# Screening crystals of space group I4mm for a wanted formation energy

Using UPET 0.3.1 with PET-OMAD-S, candidates among 11 crystals of space group I4mm are calculated one by one until one has a formation energy of −0.409 eV/atom, within 0.040 eV/atom.

Each candidate already has a calculated mean nearest-neighbour distance. These are:

| candidate | mean nearest-neighbour distance (Å) |
|---|---|
| CdSnPbTe3 | 3.02 |
| YScBN3 | 1.67 |
| Sc4GaIn2N7 | 2.17 |
| YScAlN3 | 2.06 |
| HgSnPbS3 | 2.66 |
| W3MoSi7Ge | 2.60 |
| YScInN3 | 2.26 |
| ScAlGaN3 | 2.03 |
| Pt6SbAs | 2.70 |
| YScGaN3 | 2.13 |
| HfTaWC3 | 2.19 |

Choice of candidate uses a trend from earlier results: among crystals of space group I4mm, those with a larger mean nearest-neighbour distance mostly have a higher formation energy.

Starting with CdSnPbTe3, the formation energy comes out at −0.298 eV/atom.

To bring the value down, Pt6SbAs is chosen (mean nearest-neighbour distance 2.70 Å, smaller). Result: −0.106 eV/atom.

The result for Pt6SbAs moved away from the target, against the rule of thumb. So the mean nearest-neighbour distance is not all that counts. Since the value is too high, a crystal with a smaller mean nearest-neighbour distance is chosen next. This is W3MoSi7Ge, with 2.60 Å, and it gives −0.425 eV/atom.

That matches. Search done after three runs.